### Finding the share of Zn replaced by Mg that gives LiZnAs (half-Heusler) a target transverse speed of sound

The goal is the share of Zn replaced by Mg that brings the transverse speed of sound of LiZnAs (half-Heusler) to 3.200 km/s, within 0.020 km/s. We calculate with PBEsol in VASP 6.6.1. A run is possible at 0, 25, 50, 75 and 100 %, and at no setting in between or beyond.

The search begins at 75 %, which gives 3.348 km/s.

The result exceeds the target. To learn which way to move, we add a run at 50 % and get 3.212 km/s. This lies within the tolerance, so the search stops.